## Finding the pressure that gives CaHfO3 (cubic perovskite) a desired volume per atom

Using GPAW 26.7.0 with PBEsol, we looked for the pressure at which CaHfO3 (cubic perovskite) attains a volume per atom of 12.83 Å³, accepting results within 0.04 Å³. Runs are available at 0, 3, 6, 9 and 12 GPa and at no other settings.

Beginning at 0 GPa, we find 13.61 Å³.
The value so far is too high. Since pressure lowers the volume per atom, the next run moved to 6 GPa, which gave 13.19 Å³.
The linear estimate based on the last two runs is about 11.1 GPa. Running at 12 GPa, the nearest setting on offer, gives 12.82 Å³.
This is within the tolerance of the target value, so the search ends here after three runs.

All of the runs described above are summarised in the following table, in chronological order.

| pressure (GPa) | volume per atom (Å³) |
|---|---|
| 0 | 13.61 |
| 6 | 13.19 |
| 12 | 12.82 |